At which pressure does the lattice parameter c of Ti3Co3Si2Ge (P-62m) equal 3.722 Å, within 0.004 Å? The question is answered by SevenNet-l3i5 calculations in SevenNet 0.13.0. The setting can take only the values 0, 3, 6 and 12 GPa, and no others are available for calculation.

Starting at 0 GPa, the calculation gives 3.800 Å.

At this stage the result was too high. It is known that pressure usually shortens the lattice parameters. Accordingly, the search moved to 3 GPa, where the calculated value was 3.780 Å.

Drawing a straight line through the two latest results gives about 11.7 GPa for the target. The run is made at 12 GPa, the nearest available setting, and yields 3.720 Å.

This satisfies the tolerance. In total the search comprised three runs.